**Strain along [111] under uniaxial stress as a handle on the mean nearest-neighbour distance of Mn4N (Pm-3m)**

Here's a search for the strain along [111] under uniaxial stress at which Mn4N (Pm-3m) has a mean nearest-neighbour distance of 1.9723 Å (tolerance 0.0003 Å). All runs are LDA, done in the unnamed code. Only -1.6, -0.8, 0, +0.8 and +1.6 % are available as settings for the runs, so intermediate values can't be checked directly.

The first run, at 0 %, gives 1.9715 Å. The value so far is too low. Since stretching a crystal usually moves its atoms apart, the next setting to try is +1.6 %, which gave 1.9731 Å. The linear estimate from the last two runs is about +0.80 %. I used the nearest available setting, +0.8 %, and got 1.9722 Å. That's within the tolerance, so the search is done.